Calculations with PBEsol, performed in VASP 6.6.1, are used to determine the strain along [110] under uniaxial stress at which CsRb3H4 (Pm-3m) attains a volume per atom of 27.537 Å³, within 0.020 Å³. The admissible settings for a run are limited to -0.75, 0, +0.75 and +1.5 %.

At -0.75 %, the first run yields 27.327 Å³. At this stage the result was too low. It is known that stretching a crystal usually gives it more volume. Accordingly, the search moved to +0.75 %, where the calculated value was 27.546 Å³. As this is within the tolerance of the target value, no further runs were made. The search required two runs. Interpolation between the runs places exactly 27.537 Å³ at about +0.688 %.